The aim here is to find which of 8 films that contain iron has a net spin moment per atom of 1.25 μB within 0.04 μB, calculating the net spin moment per atom with LDA in SIESTA for one candidate at a time. Each structure entered these calculations after a prior relaxation with PBEsol.

Earlier calculations give the density of states near the Fermi level of every candidate, and these values are collected in the following table.

| candidate | crystal structure | film | DOS within 0.2 eV of the Fermi level (states/eV per atom) |
|---|---|---|---|
| Al2Fe3Rh5(110) | – | 10 Å, Al at the surface | 0.83 |
| CaMnFeAs2(100) | I-4m2 | 5.7 Å | 0.79 |
| FeCo2Ni(110) | P4/mmm | 3.5 Å | 1.49 |
| MnFe2Ni3(001) | P2/m | 18.2 Å | 1.16 |
| Fe2Co3(0001) | – | 10 Å, Fe at the surface | 1.23 |
| FeB4(010) | Pnnm | 7.9 Å | 0.35 |
| AlFe(110) | CsCl type | 6.2 Å | 1.26 |
| Fe2Si(001) | I4/mmm | 4.4 Å | 1.16 |

For films that contain iron, previous results indicate that the net spin moment per atom is mostly larger when the density of states near the Fermi level is higher, and the search made use of this. The first candidate is Fe2Co3(0001), whose net spin moment per atom comes out as 1.84 μB. The value is too high, which points to a crystal with a lower density of states near the Fermi level, and Al2Fe3Rh5(110), whose density of states near the Fermi level is 0.83 states/eV per atom, yields 1.27 μB. This is the crystal that was sought, and the search ends here.